## Finding the strain along [001] under uniaxial stress that gives LuYSi2O7 (C2) a target minimum direct gap

Calculations with HSE06@PBE, done in GPAW 26.7.0, are used to find the strain along [001] under uniaxial stress at which the minimum direct gap of LuYSi2O7 (C2) comes to 6.62 eV, within a tolerance of 0.01 eV. Structural relaxation was done beforehand, with r2SCAN. For reference, the available settings are -1.6, -0.8, 0, +0.8 and +1.6 %, and no others.

We begin at 0 %, which gives 6.64 eV. Since the result is too high and the direction is not yet known, the next run is at +0.8 %. It yields 6.66 eV. The last two points define a straight line that meets the target at about -0.80 %. At -0.8 %, the closest available setting, the value is 6.61 eV. This falls within the tolerance, so the search is complete.

All runs described so far appear in the following table, in the order they were carried out.

```
strain (%)	minimum direct gap (eV)
0	6.64
0.8	6.66
-0.8	6.61
```